Search over biaxial strain in the (010) plane for a target volume per atom of Si2GeSnO8 (Pm)

The aim is a volume per atom of 9.817 Å³ for Si2GeSnO8 (Pm), within 0.030 Å³, and the biaxial strain in the (010) plane needed for it is determined by calculation (PBE, VASP). The choice of setting is confined to -2, -1, 0, +1 and +2 %, as runs cannot be performed anywhere else.

A first run was made at -1 %, giving 9.410 Å³. With the value so far being too low, the search is moved towards +1 %, because stretching a crystal usually gives it more volume. This run gives 9.672 Å³.

Drawing a straight line through the last two results gives about +2.1 % for the target. At +2 %, the nearest setting available, 9.810 Å³ was found. The value is accepted, since it falls within the tolerance of the target. The search ends after three runs.